Goal: a density of 6.18 g/cm³, within 0.10 g/cm³. Candidates: 12 crystals that contain oxygen. Method: SevenNet-l3i5 in SevenNet 0.13.0, one candidate per run. Each candidate has a known mean atomic mass, as follows:

```
candidate      structure  mean atomic mass (u)
Sr2NbRuO6         P4/mmm                    47
NaYSn2O6          P4/mmm                    45
Ba2HfNbO6         P4/mmm                    64
Zn2SiO4           spinel                    32
Ca6Ti2CoNiO12        R32                    29
WMoO6               P2_1                    47
Sr2TiPbO6           Amm2                    53
LaAlAu2O4           C2/m                    78
Sr2HfTiO6           Pmm2                    50
MgTiO3              P4mm                    24
K3Nb3B2O12          P31m                    30
Y2Zr2O7            Fd-3m                    43
```

For crystals that contain oxygen, a higher mean atomic mass mostly means a higher density. We use this to choose the next candidate.

1. First candidate: Sr2NbRuO6. Result: 5.86 g/cm³.
2. The result is below the target. Next: a crystal with a higher mean atomic mass, namely Sr2HfTiO6 (50 u). Result: 6.16 g/cm³.

That matches the target. The search stops here.